**Search among crystals of two elements for a wanted cohesive energy**

Target cohesive energy 3.7 eV/atom, tolerance 0.1 eV/atom, among 8 crystals of two elements. Calculations one candidate at a time, PBE in the unnamed plane-wave code. Volume per atom of each candidate, from earlier calculations:

```
candidate    structure  volume per atom (Å³)
GaAs              Pa-3                 21.86
MoP              P-6m2                 14.54
InN        zinc blende                 16.09
ZnS             P6_3mc                 20.16
TiS2             Fd-3m                 19.79
AlSb       zinc blende                 30.16
TeO2        P2_12_12_1                 15.93
BiTe              R-3m                 33.67
```

Among crystals of two elements, those with a larger volume per atom have mostly had a lower cohesive energy in earlier results. The choice follows this trend.

Starting with TeO2, the cohesive energy comes out as 3.9 eV/atom. Since the value is above the target, InN follows, with its larger volume per atom of 16.09 Å³. It gives 3.7 eV/atom. The target was 3.7 eV/atom, and this crystal meets it. Search stopped after two runs.